The density of NbN (rock salt) as a function of pressure

The question is at which pressure the density of NbN (rock salt) reaches 8.39 g/cm³, within 0.02 g/cm³. Calculations with r2SCAN in the unnamed code answer it. Calculations are available only at -2, -1, 0, 1.8, 4.2, 9, 18, 30, 45 and 60 GPa, so the answer must be chosen from these settings.

The search begins at 0 GPa with a value of 8.27 g/cm³. Because pressure raises the density, a value that is too low calls for a move to 30 GPa. That setting gives 8.95 g/cm³. A linear estimate from the last two results puts the target at about 5.3 GPa, so the run is made at 4.2 GPa, the closest setting available, and gives 8.38 g/cm³. The result is within the tolerance, which ends the search after three runs.